The question was which of 8 crystals of space group Pmmm had a maximum zone-centre phonon frequency without LO shift of 987.88 cm⁻¹, within 20.00 cm⁻¹. I calculated the maximum zone-centre phonon frequency without LO shift for one candidate at a time with MACE-MPA-0 in MACE. The mean nearest-neighbour distance of each candidate was already known from earlier calculations:

| candidate | mean nearest-neighbour distance (Å) |
|---|---|
| Ti3NbN4 | 2.122 |
| Fe2Ni3Pt3 | 2.602 |
| W3SeO12 | 1.892 |
| Ca3SnSe4 | 2.983 |
| SrHfSnPbO6 | 2.230 |
| CrFeRh2 | 2.628 |
| FePd2Pt3 | 2.731 |
| TaRu2W | 2.752 |

Earlier results for crystals of space group Pmmm showed that those with a larger mean nearest-neighbour distance mostly had a lower maximum zone-centre phonon frequency without LO shift, so I used that to guide the choice.

The search began with TaRu2W, for which I got 181.75 cm⁻¹. That was too low, so I took a crystal with a smaller mean nearest-neighbour distance next: W3SeO12, with a mean nearest-neighbour distance of 1.892 Å. It gave 974.84 cm⁻¹. The result was within the tolerance, so the search among the crystals ended here after two runs.